This record follows a search for the biaxial strain in the (001) plane that brings the density of Ti2Nb5 (C2/m) to 7.50 g/cm³, within 0.01 g/cm³. All runs used PBE in Quantum ESPRESSO 7.5. Results can be looked up for the settings -2, -1, 0, +1 and +2 %, but not for any intermediate setting.

At 0 %, the first run gives 7.44 g/cm³.

Given that the value is too low and that stretching a crystal usually lowers its density, the appropriate next setting is −1 %. It yields 7.50 g/cm³.

This meets the target within the tolerance. In total the search took two runs.